## Finding the pressure that gives Cs2Ge2Br3Cl3 (Cm) a target band gap

The task is to find the pressure at which Cs2Ge2Br3Cl3 (Cm) has a band gap of 0.644 eV, to within 0.030 eV. The calculations use r2SCAN+D3(BJ) in GPAW. Before these calculations, the structures had been relaxed with PBEsol, which is not the method used for the values here. Our choice is restricted to 0, 0.5, 1 and 2 GPa, because these are the only settings at which a run can be done.

We start at 0 GPa and obtain 0.968 eV. The first run used a setting at one end of the range, and its value came out too high. That leaves only settings on one side, so the next run uses 1 GPa, which gives 0.652 eV. This matches the target of 0.644 eV within the tolerance, so the search stops after two runs.